For Mg3ZnTe4 (Cmmm), we ask which strain along [001] under uniaxial stress gives a density of 5.14 g/cm³, with a tolerance of 0.01 g/cm³, and answer it with r2SCAN runs in VASP. Runs can be performed at -1.5, 0, +1.5 and +3 %, but not at any intermediate setting.

We start at 0 %, which gives 5.19 g/cm³. Given that stretching a crystal usually lowers its density, we step from a result that is too high to +3 %. There we find 5.09 g/cm³. The last two runs suggest, on a straight line, a setting of about +1.5 %. We use +1.5 % and get 5.14 g/cm³. That result meets the target of 5.14 g/cm³ within the tolerance, and we stop after three runs.